Choosing biaxial strain in the (001) plane to set the minimum optical phonon frequency of TaW (Cmmm)

I search for the biaxial strain in the (001) plane that brings the minimum optical phonon frequency of TaW (Cmmm) to 143.4 cm⁻¹ ± 0.6 cm⁻¹, calculating with PBEsol in VASP 6.6.1. I can run calculations only at the following settings: -1.2, 0, +1.2 and +2.4 %.

At 0 %, the result is 139.8 cm⁻¹. This is too low. A single run does not tell me the direction, so I add a run at +1.2 % and get 143.6 cm⁻¹. This meets the target within the tolerance, which ends the search after two runs.